We want the biaxial strain in the (0001) plane at which the volume per atom of Al4Se3S (P3m1) reaches 24.35 Å³, within 0.04 Å³. r2SCAN+D3(BJ) calculations in VASP answer this. The runs exist for 0, +0.8, +1.6 and +2.4 %, and for no other settings.

The first run, at 0 %, gives 24.05 Å³. Our current result is too low. Because stretching a crystal usually gives it more volume, we choose +1.6 % next. That run gives 24.62 Å³.

A straight line through the last two runs reaches the target at about +0.84 %. The nearest available setting is +0.8 %. It gives 24.33 Å³. This lies within the tolerance of the target, so the search ends.

Read the table from top to bottom to follow the runs as they happened.

```
strain (%),volume per atom (Å³)
0,24.05
1.6,24.62
0.8,24.33
```